# Finding the pressure that gives CuAg2Sn (P3m1) a target density

Which pressure brings the density of CuAg2Sn (P3m1) to 9.554 g/cm³, give or take 0.030 g/cm³? The answer comes from r2SCAN calculations in VASP. The data set covers 0, 2, 4, 6 and 8 GPa and no intermediate settings.

The first run, at 0 GPa, gives 9.068 g/cm³. So far the result is too low, and pressure raises the density. This points to 4 GPa as the next setting. It gives 9.482 g/cm³. Moving the same way, only further, the next run is at 6 GPa and gives 9.652 g/cm³. Neither 4 GPa nor 6 GPa gives a result within the tolerance, even though these neighbouring settings enclose the target of 9.554 g/cm³. The better of the two is 4 GPa, at 9.482 g/cm³. A linear estimate between them puts the target at about 4.8 GPa.